# Tuning the density of states near the Fermi level of TiS (NiAs type) by strain along [0001] under uniaxial stress

Aim: find the strain along [0001] under uniaxial stress at which TiS (NiAs type) has a density of states near the Fermi level of 0.528 states/eV per atom, within 0.005 states/eV per atom. The runs use PBEsol in VASP 6.6.1. For reference, the available settings are -1.6, -0.8, 0, +0.8 and +1.6 %, and no others.

At 0 % the calculation returns 0.556 states/eV per atom.

As the value is too high and a single run gives no direction, the next run is at +1.6 %. It comes out at 0.507 states/eV per atom.

The last two runs, joined by a straight line, point to roughly +0.91 %. Running at +0.8 %, the nearest available, gives 0.531 states/eV per atom.

This meets the target of 0.528 states/eV per atom to within the tolerance, and the search ends.